## Mean nearest-neighbour distance of Pd3Pt3Si2Ge (P-62m) versus biaxial strain in the (0001) plane: search for a target value

The aim is to find the biaxial strain in the (0001) plane at which the mean nearest-neighbour distance of Pd3Pt3Si2Ge (P-62m) reaches 2.4886 Å, within 0.0010 Å. Calculations with PBE in VASP 6.6.1 are used. Runs can be made at 0, +1.2, +2.4 and +3.6 % and at no other settings.

A first run at 0 % gives 2.4665 Å. As the value is too low and stretching a crystal usually moves its atoms apart, the next run uses +2.4 %. The result is 2.4891 Å. This is within tolerance of the target, 2.4886 Å, and the search ends after two runs.